At which biaxial strain in the (0001) plane does the volume per atom of TaCo6W (P-6m2) come to 11.28 Å³, within 0.02 Å³? Calculations with LDA in GPAW answer the question. Runs exist only at the following settings: -0.75, 0, +0.75 and +1.5 %.

The first run, at -0.75 %, gives 10.95 Å³. So far the result is too low. Because stretching a crystal usually gives it more volume, the next run uses 0 % and obtains 11.06 Å³. A linear estimate from the last two runs puts the target near +1.50 %. We run at +1.5 %, the closest setting available, and obtain 11.29 Å³. The target, 11.28 Å³, is reached within the tolerance, and the search stops.